For GaN (zinc blende), the band gap is to be brought to 3.6 eV, within 0.1 eV, by varying the share of Ga replaced by B. Calculations with r2SCAN in VASP supply the values. Only the settings 0, 25, 50, 75 and 100 % can be computed.

A first calculation at 100 % yields 5.0 eV.
A value too high at the extreme setting leaves settings on one side only. Of these, 50 % comes next. Its result is 3.6 eV.
This is within the tolerance, and the search ends.